PBE+D3(BJ) calculations in Quantum ESPRESSO are used to find the biaxial strain in the (100) plane at which the density of BiI (C2/m) equals 6.79 g/cm³ to within 0.01 g/cm³. Runs are available at 0, +1.2, +2.4 and +3.6 % and at no other settings.

The search opens with a run at 0 %, which gives 7.07 g/cm³. The value obtained so far is too high. Since stretching a crystal usually lowers its density, the next run uses +2.4 %, which gives 6.88 g/cm³.

From the last two results, a linear estimate places the target at roughly +3.5 %. The run at +3.6 %, the nearest available setting, yields 6.79 g/cm³. This is within the tolerance, so the search is complete.